Among 13 crystals that contain aluminium, I am looking for one with a band gap of 2.95 eV, within 0.10 eV. I calculate the band gap one candidate at a time with vdW-DF in SIESTA. All structures were relaxed beforehand with PBE, and I kept them fixed for the calculations reported here. The mean atomic mass of each candidate is already known and is listed below.

<table>
<tr><th>candidate</th><th>structure</th><th>mean atomic mass (u)</th></tr>
<tr><td>AlInO3</td><td>R-3c</td><td>38</td></tr>
<tr><td>Al7Co4Ir</td><td>Pmmm</td><td>51</td></tr>
<tr><td>Mg3Al2N4</td><td>C2/c</td><td>20</td></tr>
<tr><td>Al2Ni7Sn2</td><td>P-6m2</td><td>64</td></tr>
<tr><td>Y3Sc2AlN6</td><td>P2/m</td><td>39</td></tr>
<tr><td>Al2PtIr</td><td>P4/mmm</td><td>110</td></tr>
<tr><td>AlInO3</td><td>I4/mcm</td><td>38</td></tr>
<tr><td>Al5Ga2AsN8</td><td>P-42m</td><td>29</td></tr>
<tr><td>Al2PN</td><td>R3m</td><td>25</td></tr>
<tr><td>YAl3O6</td><td>C2/m</td><td>27</td></tr>
<tr><td>Sc2AlIn3N6</td><td>P2/m</td><td>45</td></tr>
<tr><td>AlGaO3</td><td>C2/m</td><td>29</td></tr>
<tr><td>Al4CuPd</td><td>P4/mmm</td><td>46</td></tr>
</table>

Among crystals that contain aluminium, earlier results show that a higher mean atomic mass mostly goes with a smaller band gap. I let this guide which candidate to try.

1. The first calculation, for Al2Ni7Sn2, gives 0.00 eV.
2. The value is too low. So the next pick is Mg3Al2N4, whose mean atomic mass is lower, at 20 u. It gives 2.91 eV.

This is the crystal I was looking for, so the search ends after two runs.